Here we search for the biaxial strain in its plane that gives P (single layer) a maximum zone-centre phonon frequency without LO shift of 473.2 cm⁻¹, within 1.0 cm⁻¹. Each run is a calculation with PBE in GPAW. Only the settings -1.6, -0.8, 0, +0.8 and +1.6 % can be used for the runs, so we have to pick from this list.

We start at 0 % and get 459.1 cm⁻¹.

Since the value is too low and we do not yet know which way to go, we add a run at +1.6 %, which gives 446.1 cm⁻¹.

Following a straight line through the last two runs, the target should be at about −1.74 %. So we try −1.6 %, the nearest available setting, and get 472.7 cm⁻¹.

This falls within the tolerance, so the search is finished.